I was looking for one among 13 crystals of space group I4/mcm that contain oxygen with a band gap of 0.722 eV, to within 0.100 eV. Each candidate was calculated in turn in CP2K 2026.2 using PBE.

The table below lists the formation energy of each candidate, taken from earlier calculations.

```
candidate	formation energy (eV/atom)
Ba3TiO5	-2.89
YAlO3	-3.26
ScBiO3	-2.14
SrTaNO2	-2.45
KBa4Sb3O	-1.33
KBa4Bi3O	-1.26
AlBiO3	-1.91
CaIrO3	-1.60
NaO3	-0.50
RbO3	-0.57
LaScO3	-3.45
LaAlO3	-3.24
ScAlO3	-3.07
```

Among crystals of space group I4/mcm that contain oxygen, earlier results showed formation energy and band gap mostly moving in opposite directions: a higher formation energy usually meant a smaller band gap. This guided the choice.

First I calculated RbO3. Its band gap was 0.000 eV. The result was below the target, so the next candidate needed a lower formation energy. I chose KBa4Bi3O (−1.26 eV/atom), which gave 0.721 eV. That was within the tolerance of the target, so this crystal was the one I was looking for.